Finding the biaxial strain in the (0001) plane that gives NaBeSb (P6_3/mmc) a chosen volume per atom

At which biaxial strain in the (0001) plane does the volume per atom of NaBeSb (P6_3/mmc) equal 22.057 Å³, within 0.040 Å³? Calculations with PBEsol in Quantum ESPRESSO settle it. Settings are fixed in advance. They are -2.4, -1.6, -0.8 and 0 %, and runs are possible at these only.

The first run is at -0.8 %. It gives 22.348 Å³. The value so far is too high. It is known that stretching a crystal usually gives it more volume. The next setting is therefore -2.4 %. It gives 21.788 Å³. The last two runs suggest, on a straight line, a setting of about -1.63 %. The nearest available one is -1.6 %. At -1.6 %, the value is 22.070 Å³. The target is met. The search ends here, after three runs.